Target: a mean nearest-neighbour distance of 2.4920 Å for Mn2FeNi (P4/mmm), within 0.0006 Å. Setting: strain along [110] under uniaxial stress. Method: MACE-MPA-0 in MACE 0.3.16. For this, the options are -2.25, -1.5, -0.75 and 0 %, with nothing outside that list.

At -0.75 %, the first result is 2.4871 Å. The value so far is too low. Since stretching a crystal usually moves its atoms apart, the next run uses 0 %, which gives 2.4919 Å. That falls within tolerance, which finishes the search in two runs.